Question: which of 8 crystals of the Cu3Au type has a degree of spin polarisation near the Fermi level of 14.51 %, within 2.00 %? We calculate the degree of spin polarisation near the Fermi level with optB88-vdW in VASP, one candidate at a time. The mean atomic mass is known for all candidates. Here it is:

```
candidate,mean atomic mass (u)
ZnNi3,60.36
FeCu3,61.62
Co3W,90.16
FeNi3,57.98
FeCo3,58.16
TiCu3,59.63
Fe3As,60.61
FeIr3,158.13
```

For crystals of the Cu3Au type, earlier results point one way: a higher mean atomic mass mostly comes with a lower degree of spin polarisation near the Fermi level. The choice of candidate follows this.

1. Fe3As first. Its degree of spin polarisation near the Fermi level is 21.69 %.
2. Above target. Next is Co3W, with a higher mean atomic mass of 90.16 u. Result: 13.55 %.

This crystal meets the condition, and the search ends here.